In this exercise, the minimum direct gap of 14 crystals that contain lead is calculated candidate by candidate with r2SCAN in VASP, until one is found at 0.646 eV within 0.100 eV. The structures on which these results rest had been relaxed with PBEsol beforehand. The table below gives the mean atomic mass of every candidate, which is known beforehand.

```
candidate	structure	mean atomic mass (u)
CaTi2PbO6	P4mm	43.90
PbAs2O6	P-31m	50.34
CdPbSe2	R-3m	119.39
ZrAl2PbO6	P4/mmm	44.84
Pb3TeSe2	I4/mmm	151.19
ZnPbS2	P3m1	84.17
AlPbS2F	P4/mmm	63.46
SrTi2PbO6	P4mm	48.65
SrPbO2	Pma2	81.70
ScNbPb2O6	Amm2	64.83
Ca2TiPbO6	P4/mmm	43.12
TiSnPb2S6	Amm2	77.33
Mg7PbTe2Se6	Amm2	69.15
ScNbPb2O6	P4/mmm	64.83
```

The choice is guided by a tendency seen in earlier results for crystals that contain lead: a higher mean atomic mass mostly goes with a smaller minimum direct gap.

Starting with Mg7PbTe2Se6, we obtain 2.290 eV.

The result exceeds the target. We therefore turn to CdPbSe2, whose mean atomic mass is higher at 119.39 u, and obtain 1.130 eV.

A linear estimate from the last two results places the target near a mean atomic mass of 140.35 u. The closest remaining candidate is Pb3TeSe2, with 151.19 u. It yields 0.503 eV.

Let us summarize the search. Following its rule and the results gathered, one expects the desired crystal to have a mean atomic mass no lower than 119.39 u and no higher than 151.19 u. Inspection of the remaining candidates shows that none has a mean atomic mass in this interval, so the search yields no crystal. For comparison, Pb3TeSe2 gave the closest value, 0.503 eV, over the three runs carried out.